Among 11 crystals of space group P3m1, we seek one whose effective hole mass equals 0.311 mₑ within 0.020 mₑ, evaluating the candidates one after another with LDA in FLEUR MaX-R8.1. Before these calculations, the structures had been relaxed with PBE. The band gap of each candidate is known from earlier calculations and is listed in the following table.

| candidate | band gap (eV) |
|---|---|
| Mg3HgS4 | 1.074 |
| Al3SbAs2 | 0.423 |
| Zn3HgS4 | 0.574 |
| HfSiC2 | 0.817 |
| CdPbTeSe | 0.659 |
| LiYSO | 1.985 |
| Li3LaAsP | 0.501 |
| Li3LaSbP | 0.326 |
| Pb3SeS2 | 0.830 |
| Mg2PI | 1.859 |
| HgPbS2 | 0.436 |

Since earlier results for crystals of space group P3m1 show a larger band gap mostly accompanying a larger effective hole mass, the search among them relied on this tendency.

1. Starting with Mg2PI, the calculated effective hole mass is 0.386 mₑ.
2. This is too high, so a crystal with a smaller band gap comes next: Mg3HgS4, whose band gap is 1.074 eV. It gives 0.432 mₑ.
3. The result for Mg3HgS4 runs against the rule of thumb and away from the target, indicating that the band gap does not fully determine it. The search proceeds. With the result too high, the search moves to HfSiC2, whose band gap of 0.817 eV is smaller, and obtains 0.804 mₑ.
4. Against the rule of thumb, the step to HfSiC2 moved the result away from the target. The band gap is therefore not all that matters, and we carry on. To bring the result down, we choose a crystal with a smaller band gap, Li3LaSbP at 0.326 eV, which gives 0.306 mₑ.

That places it within the tolerance, and the search concludes after four runs.